Calculations with PBE in Quantum ESPRESSO are used to find the biaxial strain in the (0001) plane at which Ti12Si4BC (P-62m) attains a mean nearest-neighbour distance of 2.467 Å, to within 0.002 Å. Calculations are available only at the settings -1.6, -0.8, 0, +0.8 and +1.6 %.

The search begins at 0 %, where the result is 2.479 Å.

The value obtained so far is too high. Since stretching a crystal usually moves its atoms apart, the next run uses -0.8 %, which gives 2.472 Å.

By a linear estimate through the last two points, the target lies at about -1.37 %. The next run therefore uses -1.6 % and gives 2.464 Å.

No setting in the available range achieves the target of 2.467 Å within the tolerance. The results for -1.6 % and -0.8 %, which are neighbours, lie on either side of it. The nearer of the two is -1.6 %, at 2.464 Å, and a straight line through both results crosses the target at approximately -1.30 %.

The runs described above are listed below in the order in which they were performed.

| strain (%) | mean nearest-neighbour distance (Å) |
|---|---|
| 0 | 2.479 |
| -0.8 | 2.472 |
| -1.6 | 2.464 |